# Finding a target volume per atom for MnSnO3 (R-3) by varying the pressure

We want to find the pressure at which MnSnO3 (R-3) has a volume per atom of 11.57 Å³, allowing 0.03 Å³ either way. Each run is a calculation with rigid-ion Morse in LAMMPS 22 Jul 2025. Runs are available at 0, 2.5, 5 and 7.5 GPa and at no other settings.

Starting at 2.5 GPa, the calculation returns 11.94 Å³. The value so far is too high. We know that pressure lowers the volume per atom, so the next setting to try is 5 GPa. It gives 11.75 Å³.

Drawing a straight line through the last two results, we expect the target near 7.4 GPa. We run at 7.5 GPa, the closest setting we can use, and get 11.57 Å³. This result is close enough to the target, so the search stops after three runs.